## Screening crystals with the rock-salt structure for a specified refractive index

Out of 10 crystals with the rock-salt structure, the search looks for one with a refractive index of 1.4 ± 0.1. Each candidate is calculated in turn with r2SCAN in the unnamed code. The table below lists, for each candidate, the band gap obtained in earlier calculations.

<table>
<tr><th>candidate</th><th>band gap (eV)</th></tr>
<tr><td>KH</td><td>3.88</td></tr>
<tr><td>RbH</td><td>3.32</td></tr>
<tr><td>MgTe</td><td>0.99</td></tr>
<tr><td>RbF</td><td>6.37</td></tr>
<tr><td>BaO</td><td>2.38</td></tr>
<tr><td>AlN</td><td>5.52</td></tr>
<tr><td>BaS</td><td>2.58</td></tr>
<tr><td>SrS</td><td>2.92</td></tr>
<tr><td>CaS</td><td>2.80</td></tr>
<tr><td>NaH</td><td>4.40</td></tr>
</table>

Among crystals with the rock-salt structure, a larger band gap has mostly gone with a lower refractive index in earlier results, and the search uses this as a guide. For AlN, the first crystal calculated, the refractive index is 2.2. The value is above the target. Next comes a crystal with a larger band gap: RbF, at 6.37 eV. Its result is 1.4. The result is close enough to 1.4, so this is the crystal that was looked for. The search took two runs.